### Selecting from point defects in crystals that contain sulfur by change in volume per atom

Among 13 point defects in crystals that contain sulfur, one with a change in volume per atom of −2.1 % is sought. The tolerance is 0.2 %. Candidates are calculated one after another with PET-MAD-S 1.6+D3(BJ) in UPET. The table shows the distance to the site's neighbours for each candidate. These values were obtained in earlier calculations.

<table>
<tr><th>candidate</th><th>crystal structure</th><th>defect</th><th>mean distance to neighbours (Å)</th></tr>
<tr><td>WMoS4</td><td>R3m</td><td>P-doped, +1% biaxial strain in the (0001) plane, cell of 24 atoms</td><td>2.425</td></tr>
<tr><td>BiSBr</td><td>Pnma</td><td>Se-doped, cell of 24 atoms</td><td>2.795</td></tr>
<tr><td>Sn2SeS3</td><td>P3m1</td><td>8.33% I</td><td>3.015</td></tr>
<tr><td>Mo4SeS7</td><td>Cm</td><td>12.5% Cr</td><td>2.335</td></tr>
<tr><td>Zr3Se4S2</td><td>R3</td><td>Sb-doped, cell of 36 atoms</td><td>2.898</td></tr>
<tr><td>Cu2HgGeS4</td><td>I-42m</td><td>Zn-doped, cell of 32 atoms</td><td>2.379</td></tr>
<tr><td>WMoSe3S</td><td>Pmn2_1</td><td>16.7% P</td><td>2.430</td></tr>
<tr><td>HfS2</td><td>CdI2 type</td><td>8.33% N, +3% biaxial strain in the (0001) plane</td><td>2.071</td></tr>
<tr><td>Ag3PS4</td><td>Pmn2_1</td><td>Se-doped, cell of 32 atoms</td><td>2.204</td></tr>
<tr><td>CuInS2</td><td>I-42d</td><td>P-doped, cell of 32 atoms</td><td>2.336</td></tr>
<tr><td>MgZnCd2S4</td><td>Pm</td><td>12.5% Cl, −1.2% biaxial strain in the (001) plane</td><td>2.670</td></tr>
<tr><td>Mo4Se5S3</td><td>P3m1</td><td>As-doped, cell of 36 atoms</td><td>2.559</td></tr>
<tr><td>TiS2</td><td>CdI2 type</td><td>Sb-doped, cell of 27 atoms</td><td>2.835</td></tr>
</table>

For point defects in crystals that contain sulfur, earlier results link distance to the site's neighbours and change in volume per atom. A higher value of one mostly comes with a higher value of the other. The choice of candidates follows this.

1. The search starts with Sn2SeS3 with 8.33% I. The result is 4.7 %.
2. This is above the target. The next crystal is HfS2 with 8.33% N, whose distance to the site's neighbours of 2.071 Å is smaller. It gives −2.1 %.

This is within the tolerance. This crystal is the one sought.